Among 11 crystals that contain cobalt, which has a volume per atom of 13.46 Å³, within 0.30 Å³? We calculate the volume per atom for one candidate after another with PBE in VASP.

Known values of the mean atomic mass for the candidates are as follows.

\begin{tabular}{lr}
\hline
candidate & mean atomic mass (u) \\
\hline
Al13Co2Ge (Amm2) & 33.83 \\
Co2NiCu (I4/mmm) & 60.03 \\
CoIr2Sn7 (I4/mmm) & 127.43 \\
Cd3CoAgRu3 (P4mm) & 100.91 \\
Co4RuSi10 (R-3m) & 41.18 \\
Mn3Co3AsP2 (P-62m) & 53.16 \\
Er4Fe5Co3 (P-6m2) & 93.76 \\
InCoO3 (P6\_3/mmc) & 44.35 \\
Ti3Co2Si3 (P6\_3/mcm) & 43.22 \\
Sc3Co2PtSn3 (P-62m) & 89.33 \\
ZrCo3B2 (R-3m) & 48.27 \\
\hline
\end{tabular}

The choice is guided by a trend seen in earlier results for crystals that contain cobalt: a higher mean atomic mass mostly comes with a larger volume per atom. Start with Sc3Co2PtSn3. The result is 18.54 Å³. The value exceeds the target, so the choice moves to a lower mean atomic mass. Ti3Co2Si3 (43.22 u) gives 13.22 Å³. This is the required crystal. The search took two runs.